The density of TiWSi4 (Amm2) is to reach 6.755 g/cm³, within 0.010 g/cm³, by choice of the biaxial strain in the (001) plane. Runs use PBE in VASP. Calculations can be run at -0.8, 0, +0.8 and +1.6 % only.

First run at 0 %: 6.721 g/cm³. So far the result is too low, and because stretching a crystal usually lowers its density, the search moves to -0.8 %: 6.778 g/cm³. No setting meets the tolerance. The target of 6.755 g/cm³ lies between the results for the neighbouring settings -0.8 % and 0 %, but neither is close enough. The closer is -0.8 %, with 6.778 g/cm³. A straight line between the two reaches the target at about -0.48 %.